## Mean nearest-neighbour distance of Y3Sc2InN6 (Cm) as a function of biaxial strain in the (001) plane

At which biaxial strain in the (001) plane does the mean nearest-neighbour distance of Y3Sc2InN6 (Cm) reach 2.35 Å, within 0.01 Å? We answer this with calculations using SevenNet-l3i5 in SevenNet 0.13.0. The available settings are -2, -1, 0, +1 and +2 %. Values between them cannot be run.

The first setting tried is 0 %, which gives 2.32 Å. At this point the result is too low. It is known that stretching a crystal usually moves its atoms apart. Applying this, the next setting is +2 %, and the run gives 2.35 Å. This lies within the tolerance around the target, and the search is complete after two runs.